**A target electron affinity among single layers**

I look for an electron affinity of 5.013 eV, within 0.100 eV, among 13 single layers. The calculations are done with r2SCAN in GPAW 26.7.0, one crystal at a time. The crystal structures had been relaxed beforehand with a different method, PBEsol. Earlier calculations give me the band gap for each candidate, as follows.

\begin{tabular}{lr}
\hline
candidate & band gap (eV) \\
\hline
WMo2S6 & 1.8 \\
GeO & 2.6 \\
Zr2SeS3 & 1.1 \\
Na2SnH6S6 & 3.2 \\
InGeSbTe4 & 0.3 \\
ZrHf2Se6 & 0.8 \\
HfSe2 & 0.8 \\
Na2SnH6O6 & 4.7 \\
Na2SnH6Se6 & 2.4 \\
Cr3CoS4Br4 & 0.2 \\
TiCdBr6 & 1.8 \\
ZnSnCl6 & 3.6 \\
Pb4Te3Se & 1.2 \\
\hline
\end{tabular}

Within single layers, earlier results point to a trend: the band gap and the electron affinity mostly move in opposite directions. I choose the next candidate with this in mind. The first candidate is Na2SnH6S6. It gives 2.743 eV. Since the value lies below the target, I choose a crystal with a smaller band gap. This is ZrHf2Se6 (0.8 eV), which gives 5.031 eV. This is near enough to 5.013 eV, and I take this crystal as the one sought.